# Tuning the lattice parameter a of Mg (hcp) through the pressure

The lattice parameter a of Mg (hcp) depends on the pressure. We look for the pressure that gives 3.071 Å, within 0.008 Å. For this we run PET-OMAD-S calculations in UPET 0.3.1. The calculations can be done only at 0, 2, 4, 6 and 8 GPa.

We start at 0 GPa. The result is 3.170 Å. So far the result is too high. Since pressure usually shortens the lattice parameters, we move to 2 GPa. The result is 3.117 Å. The last two runs give a linear estimate of about 3.7 GPa. The nearest available setting is 4 GPa. There we get 3.073 Å. This value is close enough to the target. No further runs are needed.